In search of the right biaxial strain in the (001) plane: the maximum zone-centre phonon frequency without LO shift of TiFe2Sn (Heusler)

At which biaxial strain in the (001) plane does the maximum zone-centre phonon frequency without LO shift of TiFe2Sn (Heusler) reach 285.86 cm⁻¹, within 1.00 cm⁻¹? Calculations with r2SCAN in VASP are used to answer this question. Within this study, a crystal can be computed at -2.4, -1.6, -0.8 and 0 % only.

The first run, at 0 %, gives 277.59 cm⁻¹. The search began at the very edge of the available settings, and that first result fell short. The next step was therefore -0.8 %, and it produced 285.42 cm⁻¹. The value is acceptably close to 285.86 cm⁻¹, and no further runs are required.